At which biaxial strain in the (001) plane does the volume per atom of Ge4Se3S (Pm) come to 24.11 Å³, within 0.06 Å³? I settle this with rev-vdW-DF2 calculations in VASP. The set of settings I can compute is fixed to 0, +1.2, +2.4 and +3.6 %, and no other setting can be checked.

My first calculation is at +2.4 %, with a result of 23.71 Å³. The result so far is too low. Since stretching a crystal usually gives it more volume, I move to +3.6 %, which gives 24.11 Å³. The result lies within the tolerance. I end the search after two runs.